Goal: find among 12 crystals that contain cobalt one with a density of 11.78 g/cm³ within 0.20 g/cm³. Candidates are calculated one after another using SevenNet-0 in SevenNet.

Candidates and their known mean atomic mass:

| candidate | mean atomic mass (u) |
|---|---|
| Al4Co2PtRu (Cmmm) | 65.2 |
| Al4CoNiPt2 (Pm) | 77.0 |
| Ba2CoReO6 (Fm-3m) | 61.6 |
| Co4GeP (P-6m2) | 56.6 |
| CoRu5 (P-6m2) | 94.0 |
| Al5CoCuPt2Ir (Pm) | 84.0 |
| CoRuSi2 (P2_1) | 54.0 |
| CoPdSi (Pm) | 64.5 |
| MgCoAu (Amm2) | 93.4 |
| ZrHfCo4Ni4 (Cmmm) | 74.0 |
| CoW (Pmma) | 121.4 |
| CdCoF4 (Cmmm) | 41.2 |

Among crystals that contain cobalt, a higher mean atomic mass mostly goes with a higher density. This is known from earlier results. The search uses it to pick candidates.

First: Co4GeP. Result: 8.48 g/cm³. That is too low. Next comes a crystal with a higher mean atomic mass: Al5CoCuPt2Ir, at 84.0 u. It gives 10.18 g/cm³. The value is too low, so the search moves to a higher mean atomic mass. MgCoAu has 93.4 u, and its result is 9.88 g/cm³. The result for MgCoAu moved away from the target, against the rule of thumb. The mean atomic mass is not all that counts. The search goes on. Since the value is too low, the next crystal needs a higher mean atomic mass. CoW has a mean atomic mass of 121.4 u. Its calculated value is 15.44 g/cm³. By a straight line through the last two points, the target lies at a mean atomic mass of about 103.0 u. The next pick is CoRu5 (94.0 u), which gives 11.65 g/cm³. This crystal fits. The search is complete after five runs.